We look for the biaxial strain in the (0001) plane that brings the strain normal to the plane of Zn3Te2Se (P3m1) to -0.704 %. A deviation of 0.100 % is allowed. The method is SevenNet-0, in SevenNet. The choice of setting is limited to -2, -1, +1 and +2 %.

The calculation at +2 % comes first. It gives -1.505 %. The current value is too low. Physics tells us that a crystal that is stretched in a plane usually gets thinner across it. This points to +1 %, which gives -0.746 %. This meets the target -0.704 %. No further runs are needed.